At which share of Sb replaced by As does Al5InSb6 (Pm) have a lattice parameter b of 4.174 Å, within 0.020 Å? We answer this question with PET-MAD-S 1.6 calculations in UPET. We can only run the calculations at 0, 16.7, 66.7, 83.3 and 100 %.

We begin with a run at 100 %, which gives 4.063 Å.

I start at one end of the range, and the result falls short. This leaves settings on one side only. With 83.3 %, the value becomes 4.116 Å.

Drawing a straight line through the last two results, we place the target at about 65 %. At 66.7 %, the nearest setting we can use, the result is 4.175 Å.

The result falls within the tolerance, so no further run is needed.